### Tuning the uniaxial stress of KLaNbRuO6 (F-43m) by strain along [111] under uniaxial stress

At what strain along [111] under uniaxial stress does KLaNbRuO6 (F-43m) attain a uniaxial stress of 3.04 GPa, to within 0.40 GPa? Calculations with PBEsol in VASP 6.6.1 are used to answer this. Calculations are available only at the following settings: -3, -1.5, +1.5 and +3 %.

A first calculation is made at -1.5 % and returns -2.46 GPa. The result up to this point is too low. Given that more stretching needs more tensile stress, the setting +3 % is examined next. It gives 3.13 GPa. The target of 3.04 GPa is thereby met within the tolerance, and the search stops here. An interpolation between runs places the exact value of 3.04 GPa at approximately +2.93 %.